For SnPbTeS (Pmmn), the strain along [001] under uniaxial stress that brings the volume per atom to 30.44 Å³ within 0.02 Å³ was sought through calculations with PBE in CP2K 2026.2. Only the values -1.2, 0, +1.2 and +2.4 % can be sampled in the calculations.

A first run was made at 0 % and gave 30.30 Å³. The result up to this point was too low. This, together with the fact that stretching a crystal usually gives it more volume, led to +2.4 % being calculated next, and 30.62 Å³ was obtained. According to a straight line through the two latest results, the target lies at about +1.1 %. At +1.2 %, the nearest possible setting, 30.45 Å³ was obtained. The value agrees with the target of 30.44 Å³ within the tolerance, and the search was therefore stopped after three runs.